For Si6Ge3Sn3N16 (P1), we vary the biaxial strain in the (010) plane and calculate the density with PBEsol in GPAW until it meets 4.694 g/cm³, within 0.008 g/cm³. We can run calculations only at -2.25, -1.5, -0.75 and 0 %.

A first run at 0 % returns 4.628 g/cm³. The value so far is too low. Since stretching a crystal usually lowers its density, the search moves to −0.75 %, which gives 4.668 g/cm³. A straight line through the two latest results meets the target near −1.24 %, so the next run uses −1.5 % and returns 4.709 g/cm³. The target of 4.694 g/cm³ lies between the results for −1.5 % and −0.75 %, which are neighbouring settings, but neither result falls within the tolerance. The closest is −1.5 %, with 4.709 g/cm³. A straight line between the two results reaches the target at about −1.23 %.